At which strain along [001] under uniaxial stress does the band gap of Sn5O6 (P2_1/c) reach 1.52 eV, within 0.01 eV? Calculations with PBE+D3(BJ) in Quantum ESPRESSO 7.5 answer this. The runs are limited to -2, -1, 0, +1 and +2 %.

At 0 %, the first run yields 1.54 eV. This lies above the target. A second run at +1 % should show which way to go. It yields 1.52 eV. This result meets the target. The search stops after two runs.